## Matching a wanted band gap among crystals that contain sulfur

Which of 15 crystals that contain sulfur has a band gap of 2.17 eV, to within 0.09 eV? We calculate the band gap with PW91 in PySCF 2.15.1, one candidate at a time. We did not relax the structures with the same method: that step had already been done with PBE.

Before any calculation, we already know the mean atomic mass of each candidate, as listed below.

| candidate | structure | mean atomic mass (u) |
|---|---|---|
| Sn6Te3Se2S | C2/m | 107.09 |
| Ga2TeS | P4/mmm | 74.78 |
| Pb6Te3Se2S | C2/m | 151.33 |
| CdS | wurtzite | 72.23 |
| Ge6Te3Se2S | C2/m | 84.05 |
| ZnS | wurtzite | 48.72 |
| FeS | NiAs type | 43.95 |
| YbS | rock salt | 102.56 |
| Si2CSO | Cc | 23.25 |
| Cd4TeSe2S | Pm | 95.91 |
| Si3SnS8 | C2 | 38.29 |
| Ge2SnTe2S | Cm | 91.87 |
| CaPbS2 | P4/mmm | 77.85 |
| Hg2TeS | P4/mmm | 140.21 |
| K2Hg3Ge2S8 | C2 | 72.11 |

We let earlier results for crystals that contain sulfur guide the choice. In those, a higher mean atomic mass mostly came with a smaller band gap.

Starting with Ge6Te3Se2S, we obtain 0.32 eV.

This is too low, so we turn to a crystal with a lower mean atomic mass: Si2CSO, whose mean atomic mass is 23.25 u. It gives 2.66 eV.

Joining the last two results by a straight line, we expect the target at a mean atomic mass near 35.98 u. The closest remaining candidate is Si3SnS8 (38.29 u), which gives 2.22 eV.

The search is finished, since this crystal comes close enough to 2.17 eV. It took three runs.